This entry searches 11 crystals that contain sulfur for a transverse speed of sound of 2.68 km/s. A deviation of 0.06 km/s is accepted. Each candidate is calculated in turn with PET-OMat-S in UPET.

Earlier calculations give the volume per atom of each candidate. The table lists these values.

<table>
<tr><th>candidate</th><th>structure</th><th>volume per atom (Å³)</th></tr>
<tr><td>CdAg2SnTe3S</td><td>Cm</td><td>32.2</td></tr>
<tr><td>BeCd2Se2S</td><td>Imm2</td><td>23.8</td></tr>
<tr><td>CdHgSeS</td><td>I-4m2</td><td>28.4</td></tr>
<tr><td>CdHg5S6</td><td>Pm</td><td>26.8</td></tr>
<tr><td>Sn3PbSe3S</td><td>P4/mmm</td><td>27.7</td></tr>
<tr><td>Hg3TeS2</td><td>P3m1</td><td>30.2</td></tr>
<tr><td>MgS</td><td>wurtzite</td><td>23.1</td></tr>
<tr><td>Sn3SeS2</td><td>P-3m1</td><td>25.9</td></tr>
<tr><td>Al2NiS4</td><td>C2/m</td><td>16.7</td></tr>
<tr><td>In2S3</td><td>R-3c</td><td>22.9</td></tr>
<tr><td>Ge3SnS4</td><td>Cmmm</td><td>21.3</td></tr>
</table>

For crystals that contain sulfur, the volume per atom and the transverse speed of sound tend to move in opposite directions. A larger volume per atom usually means a lower transverse speed of sound. The search uses this pattern.

First, Al2NiS4 is calculated. It gives 3.19 km/s. This is above the target. The next candidate should have a larger volume per atom. The choice is Ge3SnS4 (21.3 Å³), which gives 2.70 km/s. The crystal matches the target within the tolerance. No further candidates are needed.